The question is at which share of S replaced by Se the lattice parameter a of MoS2 (single layer) reaches 3.318 Å, within 0.007 Å. Calculations with PBE in GPAW answer it. Only the settings 0, 16.7, 50, 83.3 and 100 % are available for runs.

The search starts at 16.7 %. The value there is 3.204 Å. The target is higher. With one run only, the way to go is unclear. The next run is at 83.3 %. It gives 3.294 Å. The direction was right, the step too short. A run at 100 % goes further. The result is 3.318 Å. This lies within the tolerance, and the search ends.